### Search over biaxial strain in the (0001) plane for a target volume per atom in NaNbO3 (R-3)

This section follows a search for the biaxial strain in the (0001) plane that brings the volume per atom of NaNbO3 (R-3) to 13.682 Å³, with a tolerance of 0.040 Å³, based on vdW-DF2 runs in VASP. Runs are available at -2, -1, 0, +1 and +2 % and at no other settings, which means the setting in question can only be one of these.

Starting at 0 %, the calculation gives 13.515 Å³.
It is known that stretching a crystal usually gives it more volume. With the current value too low, this pointed the search toward +2 %, and the run there gave 13.905 Å³.
Drawing a straight line through the two most recent points puts the target at roughly +0.9 %, and the run at +1 %, the nearest available setting, yields 13.706 Å³.
That is close enough to 13.682 Å³ to fall within the tolerance, and no further runs were needed.